We look for a crystal with an elastic constant C13 of 18.70 GPa, allowing 1.00 GPa, among 12 crystals that contain calcium. One candidate at a time is calculated with PBE in the unnamed plane-wave code.

For each candidate, the formation energy is already known from previous calculations:

| candidate | formation energy (eV/atom) |
|---|---|
| CaWO4 (I4_1/amd) | −2.6409 |
| CaMgTi2P4 (P4/mmm) | −0.7473 |
| BaCaGa4P4 (P-3m1) | −0.6629 |
| SrCaNCl (R3m) | −1.4912 |
| Ca3PbF8 (P4/mmm) | −3.5198 |
| Ca6GaN5 (P6_3/mcm) | −0.7831 |
| CaMgHf2P4 (P4/mmm) | −0.9681 |
| Na4Ca2CS2 (P4/mmm) | −0.2536 |
| CaMgZr2P4 (P4/mmm) | −1.0188 |
| CaZnAsI (R3m) | −0.9620 |
| BaCa4Si3 (P4/mmm) | −0.3930 |
| BaSrCa2N2Cl2 (R3m) | −1.4536 |

For crystals that contain calcium, previous results suggest a simple guide: where the formation energy is higher, the elastic constant C13 is mostly lower. The candidates are picked with this in mind. First calculated is BaCaGa4P4, and the result is 29.00 GPa. The value is too high. A higher formation energy should help, so Na4Ca2CS2 (−0.2536 eV/atom) is next. Its result is 18.06 GPa. The search ends with this crystal, after two runs.